Worked example: choosing among crystals that contain antimony by density

Which of 12 crystals that contain antimony has a density of 5.49 g/cm³, to within 0.08 g/cm³? We calculate the density for one candidate at a time, using PBEsol in VASP. We begin with the mean atomic mass, already known for each candidate and collected in the table.

| candidate | mean atomic mass (u) |
|---|---|
| Au4Pb2SbAs3 (Cm) | 155 |
| Ga8SbAs6P (Pmm2) | 73 |
| Ga5Sb2AsP2 (Cm) | 73 |
| B3SbN2 (I-4m2) | 30 |
| AlIn3SbAs3 (P3m1) | 90 |
| InSbTe2Se (Imm2) | 114 |
| MgSnSb2 (R3m) | 97 |
| AlGa3Sb2As2 (Pmm2) | 79 |
| Al7InSb2As2P4 (Cm) | 51 |
| AlGa2Sb2P (P3m1) | 73 |
| AlGa2InSb3P (P1) | 85 |
| AlIn7Sb5As3 (P3m1) | 104 |

To guide the choice, we use what earlier results for crystals that contain antimony show, namely that a higher mean atomic mass usually comes with a higher density.

The search opens with Al7InSb2As2P4, whose density is 3.59 g/cm³. We are below the target and therefore move to a higher mean atomic mass. For AlIn3SbAs3, at 90 u, we find 5.25 g/cm³. From a linear estimate through the last two results, the target should lie at a mean atomic mass near 96 u. Of the candidates still open, MgSnSb2 at 97 u is nearest. It gives 4.68 g/cm³. This time the rule of thumb fails: MgSnSb2 lies further from the target than before, so the mean atomic mass cannot be all that counts. The search continues. Since the result is too low, we choose InSbTe2Se, whose mean atomic mass of 114 u is higher. The calculation gives 6.67 g/cm³. The straight line through the two latest results meets the target at a mean atomic mass of about 104 u. Among the remaining crystals AlIn7Sb5As3, with 104 u, is closest, and its result is 5.49 g/cm³. This is the crystal we were looking for, and it took five runs to find it.